The question is which of 9 crystals of space group P-6m2 has a volume per atom within 0.4 Å³ of 19.1 Å³. Calculations with PBE in VASP are made for one candidate after another. For all candidates, the mean atomic mass is known in advance. It is listed in the following table.

| candidate | mean atomic mass (u) |
|---|---|
| WMoBr2N2 | 77.94 |
| AgAu4Sb | 169.59 |
| Al3Ag | 47.20 |
| Co4SnP | 64.24 |
| GaBC | 30.85 |
| MgHfHg6 | 175.79 |
| AlBC | 16.60 |
| InBC | 45.88 |
| LiCo6N4 | 37.87 |

Among crystals of space group P-6m2, a higher mean atomic mass mostly goes with a larger volume per atom, as earlier results show. The search uses this to choose the next candidate.

WMoBr2N2 is calculated first. The result is 15.2 Å³. Since the result is too low, AgAu4Sb is chosen next for its higher mean atomic mass of 169.59 u. It yields 19.4 Å³. With this result, the target of 19.1 Å³ is met within the tolerance. The crystal sought has thus been found.